## Finding the biaxial strain in the (0001) plane that gives Al4TeSeS2 (P3m1) its wanted volume per atom

For Al4TeSeS2 (P3m1), we search for the biaxial strain in the (0001) plane that brings the volume per atom to 24.50 Å³, within 0.03 Å³. Each run uses PBE+D3(BJ) in VASP 6.6.1. The available runs use 0, +0.5, +1 and +1.5 %, and nothing lies in between.

At 0 %, the first calculation yields 24.24 Å³. The current result is too low. Since stretching a crystal usually gives it more volume, the next run moves to +0.5 %, which gives 24.41 Å³. The last step goes the right way but not far enough, so we move on to +1 %. It gives 24.58 Å³. Between +0.5 % and +1 %, which sit next to each other among the settings, the result crosses 24.50 Å³. Neither value lies within the tolerance, so the search ends without a match. +1 % gives the nearest result, 24.58 Å³. Interpolating linearly, the target falls at about +0.76 %.